# Screening crystals of three elements by mean nearest-neighbour distance

Which of 13 crystals of three elements has a mean nearest-neighbour distance of 2.0098 Å, to within 0.0300 Å? The mean nearest-neighbour distance is calculated for one candidate at a time, with RPBE in Quantum ESPRESSO.

Each candidate is listed below together with its mean atomic mass, which is known in advance.

| candidate | mean atomic mass (u) |
|---|---|
| Al2SeO2 (I4/mmm) | 33 |
| TaWMo2 (P2/m) | 139 |
| ZrTiO4 (I-4m2) | 34 |
| TaNbP2 (P-6m2) | 84 |
| CdPtPb (P-43m) | 172 |
| ZrHfN2 (P4/mmm) | 74 |
| ZrCo2Si2 (I4/mmm) | 53 |
| ZrSiO4 (I-4m2) | 31 |
| GaInN2 (P3m1) | 53 |
| HfTi3O8 (C222) | 38 |
| ZrSiS (P4/nmm) | 50 |
| TaMo2N3 (R32) | 69 |
| InAlN2 (P3m1) | 42 |

Among crystals of three elements, a higher mean atomic mass has mostly gone with a larger mean nearest-neighbour distance in earlier results. This helps us decide which candidate to try. Our first candidate, ZrSiO4, gives 1.8527 Å. The result is below the target, so we move to a crystal with a higher mean atomic mass. We choose ZrSiS (50 u), which gives 2.6233 Å. A linear estimate from the last two results suggests a mean atomic mass of about 35 u. Among those left, ZrTiO4 is nearest, with 34 u. Its result is 2.0107 Å. This crystal meets the requirement, so no further candidates need to be checked.